Calculations with LDA in GPAW 26.7.0 are used to identify which of 13 crystals that contain indium has a formation energy of -0.5350 eV/atom, within 0.0300 eV/atom. The candidates are treated one at a time. For all candidates, the mean atomic mass is available beforehand. The values are as follows.

```
candidate     structure  mean atomic mass (u)
AlGaIn2S6         P-6m2                 51.87
Al2In2SbAs3        Amm2                 78.77
GaInAg2Te4         Fmm2                113.84
AlGa2In2BAs6         Cm                 71.37
In4Bi3P            Amm2                139.65
Sc3InN            Pm-3m                 52.74
InAlSb2           F-43m                 96.33
Al3Ga2In3As8         Pm                 72.76
InCuO              Cmme                 64.79
Ga3InSb4          P-43m                101.38
InCuAu2            P3m1                143.08
AlGaIn2N4         P-42m                 47.80
InAg6Sn          P4/mmm                110.09
```

Among crystals that contain indium, a higher mean atomic mass has mostly gone with a higher formation energy in earlier results, and the search makes use of this.

1. A first calculation for AlGaIn2N4 yields -0.6390 eV/atom.
2. With the value too low, Sc3InN is chosen next for its higher mean atomic mass of 52.74 u. Its result is -1.3733 eV/atom.
3. Against the rule of thumb, Sc3InN lies further from the target than the previous candidate. The mean atomic mass alone therefore does not determine the result, and the search proceeds. As the value falls short of the target, the next candidate is chosen with a higher mean atomic mass. This is GaInAg2Te4 (113.84 u), which yields -0.2028 eV/atom.
4. A straight line through the last two results puts the target at a mean atomic mass of about 96.50 u. Of those left, InAlSb2 comes nearest (96.33 u), and it gives -0.1143 eV/atom.
5. The value obtained for InAlSb2 departs from the target rather than approaching it. This shows that the mean atomic mass is not the only relevant factor, and further candidates are considered. As the value exceeds the target, the next candidate is chosen with a lower mean atomic mass. This is InCuO (64.79 u), which yields -0.5532 eV/atom.

This crystal is the one looked for, and no further candidates need to be examined.